Finding the biaxial strain in the (0001) plane that brings GeSn2C (P6_3mc) to a chosen volume per atom

This search asks which biaxial strain in the (0001) plane gives GeSn2C (P6_3mc) a volume per atom of 22.42 Å³, to within 0.03 Å³. Each step is a MACE-MPA-0 calculation in MACE 0.3.16. Only the settings -1, 0, +1 and +2 % are available for calculation.

The search opens at +2 % with a result of 22.69 Å³. The current value is too high. It is known that stretching a crystal usually gives it more volume, so the search shifts to 0 % and finds 22.20 Å³. A straight line through the last two runs reaches the target at about +0.9 %. The nearest available setting is +1 %, and it gives 22.44 Å³. That meets the target of 22.42 Å³ within the tolerance, so no further runs are needed.